This search looks for the biaxial strain in the (010) plane at which Zn2SiGeP4 (Pc) has a mean nearest-neighbour distance of 2.2896 Å, within 0.0010 Å. Each run uses PET-OMat-S+D3(BJ) in UPET 0.3.1. Runs are available only at 0, +1.2, +2.4 and +3.6 %.

The first run, at 0 %, gives 2.2788 Å. The last result was too low. The next setting was chosen on the side indicated by a known effect. That effect is that stretching a crystal usually moves its atoms apart. With +2.4 %, the value is 2.2974 Å. From a straight line through the last two runs, the target lies at about +1.4 %. At +1.2 %, the nearest setting, the result is 2.2890 Å. This value lies close enough to the target of 2.2896 Å. The search is complete.